Finding a crystal with a chosen density among crystals that contain arsenic

There are 12 crystals that contain arsenic to choose from. We look for one with a density of 4.55 g/cm³, within 0.10 g/cm³. The density is calculated with vdW-DF-cx in SIESTA, one candidate at a time. The following table gives the known mean atomic mass of every candidate.

| candidate | mean atomic mass (u) |
|---|---|
| AsTe3H (R-3) | 91.75 |
| CuGeAsSe (R3m) | 72.52 |
| Cu6PtAs (Fm-3m) | 81.41 |
| BaMgAsF (P4/nmm) | 63.89 |
| As2SeO2 (I4/mmm) | 52.16 |
| Ga2In4Sb2AsP3 (Cm) | 84.17 |
| Ga2In2As3P (P3m1) | 78.10 |
| In4B2Sb2AsP3 (Cm) | 74.36 |
| Na3AsS3 (R3c) | 34.30 |
| In4AsPN2 (P-42m) | 74.15 |
| Al8Sb3As5 (Cm) | 59.73 |
| SiPbAs2 (I-42d) | 96.28 |

The choice is guided by earlier results for crystals that contain arsenic. In those, the mean atomic mass and the density mostly increase together. A higher mean atomic mass therefore points to a higher density. We start with In4B2Sb2AsP3. The result is 5.68 g/cm³. The last result is too high. We therefore try BaMgAsF, whose mean atomic mass of 63.89 u is lower. This gives 4.60 g/cm³. BaMgAsF meets the target with 4.60 g/cm³. The search took two runs.